Target: an electron affinity of 1.094 eV for NaCl (rock salt), within 0.006 eV. Setting to vary: thickness of a film with (001) faces. Each value is calculated with r2SCAN in VASP. The setting is limited to a fixed set. It can take 5.6, 8.4, 11.2 and 14 Å, and nothing in between.

We start at 8.4 Å. The result is 1.108 eV. The result lies above the target. To see which way to move, we run at 5.6 Å. The value there is 1.196 eV. The value moved away from the target. So we go the other way, to 11.2 Å. This gives 1.093 eV. That is close enough to 1.094 eV. We stop here.